**The band gap across crystals of space group P3m1 that contain selenium and how to locate a target value**

Here we search 14 crystals of space group P3m1 that contain selenium for a band gap of 1.685 eV within 0.050 eV. We run PBE calculations in Quantum ESPRESSO 7.5, one candidate after the other. Keep in mind that the structures were not relaxed with the same method: the relaxation was done with PBEsol.

For every candidate we already know the mean atomic mass, as the following table shows.

| candidate | mean atomic mass (u) |
|---|---|
| Cd6SeS5 | 76.14 |
| Cd2HgSe3 | 110.39 |
| Cd4Pb2SeS5 | 91.94 |
| Mg4TeSe3 | 57.72 |
| GaAuTeSe | 118.32 |
| Ca4SbAsSe | 62.28 |
| CdSnTeSe | 109.42 |
| MgZnCd4Te4Se2 | 100.64 |
| Zn2Co2TeSeO2 | 60.90 |
| BeCd2Se3 | 78.46 |
| Cd4TeSe3 | 101.77 |
| TiPtTe2Se2 | 109.35 |
| Zn3Cd2HgSe6 | 91.28 |
| ZnCd2Se3 | 87.85 |

Earlier results for crystals of space group P3m1 that contain selenium suggest a trend: a higher mean atomic mass usually comes with a smaller band gap. The choice of candidates follows this trend. Our first calculation is for Cd4TeSe3, with a result of 0.167 eV. The result is below the target, so the next candidate should have a lower mean atomic mass. We take Mg4TeSe3, whose mean atomic mass is 57.72 u, and get 1.717 eV. This crystal meets the target of 1.685 eV within the tolerance, so it is the one we were looking for. The search took two runs.